The question was at which pressure the mean nearest-neighbour distance of MgCu2O4 (I4_1/a) reaches 1.889 Å, within 0.001 Å. We answered it with SevenNet-l3i5 calculations in SevenNet. Runs were only possible at 0, 1.5, 3 and 6 GPa.

The search began at 0 GPa. The result was 1.897 Å. Because pressure usually brings the atoms closer together and the last result was too high, the next setting followed directly: 3 GPa. Its run gave 1.889 Å. With that, the target was met and the search was closed.